Finding a crystal with a chosen ionisation energy among films with (001) faces that contain fluorine

This section records a search among 13 films with (001) faces that contain fluorine for one with an ionisation energy of 6.093 eV, with a tolerance of 0.300 eV. Candidates are calculated one after another with PBEsol using Quantum ESPRESSO. Values of the band gap for all candidates, obtained in earlier calculations, are collected in the table below.

| candidate | crystal structure | film | band gap (eV) |
|---|---|---|---|
| NaMgF3(001) | Pnma | 8.0 Å | 5.78 |
| NaF(001) | rock salt | 11.6 Å | 5.73 |
| CaF2(001) | Pnma | 10.4 Å | 6.60 |
| KF(001) | rock salt | 21.2 Å | 5.32 |
| MnF2(001) | rutile | 6.6 Å | 1.66 |
| SrGeF6(001) | Fm-3m | 12.6 Å | 5.81 |
| NaAsClF5(001) | – | 8 Å, Cl at the surface | 3.63 |
| Sr10H2N5F3(001) | – | 13 Å, H at the surface | 1.32 |
| SnPbF4(001) | – | 8 Å, Sn at the surface | 3.80 |
| ZrNF(001) | P2_1/c | 7.9 Å | 1.49 |
| K2MnF4(001) | I4/mmm | 19.7 Å | 0.98 |
| KSbF6(001) | Fm-3m | 4.5 Å | 5.48 |
| NaPF6(001) | Fm-3m | 3.9 Å | 7.18 |

For films with (001) faces that contain fluorine, previous results indicate that the band gap and the ionisation energy tend to rise together, a larger band gap mostly accompanying a higher ionisation energy. The next candidate is chosen with this in mind. Beginning with NaMgF3(001), the result is 7.973 eV. The value is too high. A crystal with a smaller band gap is taken next, SnPbF4(001) (3.80 eV), and gives 6.375 eV. This crystal matches the target within the tolerance and is the one sought.